This search runs through 8 films with (10-10) faces that contain germanium one by one. It stops at a maximum atomic spin moment of 0.7 μB, within 0.1 μB. All calculations use PBEsol in the unnamed code. Earlier calculations give the density of states near the Fermi level of each candidate:

```
candidate	crystal structure	film	DOS within 0.2 eV of the Fermi level (states/eV per atom)
Hf2Mn5Pd3Ge5(10-10)	–	10 Å, Hf at the surface	0.70
HfMnGe(10-10)	P-62m	11.3 Å	0.87
Mn5Ni2Pd3Ge5(10-10)	–	10 Å, Ni at the surface	0.53
TiCoGe(10-10)	P-62m	5.3 Å	1.11
Mn5Pd3Pt2Ge5(10-10)	–	10 Å, Pt at the surface	0.50
MnPdGe(10-10)	–	10 Å, Pd at the surface	0.46
Fe2Co3Ge(10-10)	P-3m1	10.3 Å	0.68
HfFeGe(10-10)	P-62m	11.2 Å	0.78
```

Earlier results cover films with (10-10) faces that contain germanium. In these, the maximum atomic spin moment is mostly smaller where the density of states near the Fermi level is higher. The search uses this as a guide.

Candidate one is Mn5Ni2Pd3Ge5(10-10). Result: 3.6 μB. That is too high. The next candidate has a higher density of states near the Fermi level: TiCoGe(10-10), at 1.11 states/eV per atom. It gives 0.7 μB. This is the crystal sought. The search ends.